Target: a minimum direct gap of 2.396 eV, tolerance 0.070 eV, among 11 crystals that contain caesium. The calculations use LDA in Quantum ESPRESSO and treat one candidate at a time. All structures were relaxed with r2SCAN before these calculations. The table gives the known mean atomic mass of each candidate.

| candidate | mean atomic mass (u) |
|---|---|
| Cs2SnPbBr6 (Fm-3m) | 107.12 |
| CsPt2S3 (R-3m) | 103.21 |
| Cs3AuGe4 (Pmmn) | 110.78 |
| CsMnBi (P4/nmm) | 132.28 |
| Cs3AgGe4 (Pmmn) | 99.64 |
| CsClO3 (R3m) | 43.27 |
| CsTlBr3 (Fm-3m) | 115.40 |
| CsTlCl3 (Fm-3m) | 88.73 |
| CsICl2 (R-3m) | 82.68 |
| Cs4CdPb3Br12 (Im-3m) | 111.22 |
| CsRbPdIBr5 (Imm2) | 94.58 |

In crystals that contain caesium, a higher mean atomic mass usually comes with a smaller minimum direct gap, according to earlier results. The search relies on this. The first candidate is CsTlBr3, with a minimum direct gap of 0.981 eV. The result falls short of the target. We move to a lower mean atomic mass and pick CsTlCl3 (88.73 u), which gives 1.503 eV. That is too low, so the next candidate has a lower mean atomic mass: CsICl2, at 82.68 u. It gives 2.355 eV. The result matches the target of 2.396 eV within the tolerance. This is the crystal the search looks for.